The task was to set the biaxial strain in the (100) plane so that BaFeCoAs2 (I-4m2) had a density of 6.841 g/cm³, within 0.020 g/cm³. Calculations with PBE in VASP answered it. We could run the calculations at -2.4, -1.2, 0, +1.2 and +2.4 % and at no other settings.

First we tried 0 %. That gave 6.726 g/cm³. We had a value that was too low. The physics was clear: stretching a crystal usually lowers its density. So -2.4 % came next. Its result was 6.955 g/cm³. From the last two runs, a straight line gave about -1.2 %. We took -1.2 %, the closest available. It gave 6.840 g/cm³. That met the tolerance. The search was over after three runs.

The runs were as follows, in order.

```
strain (%)  density (g/cm³)
0                     6.726
-2.4                  6.955
-1.2                  6.840
```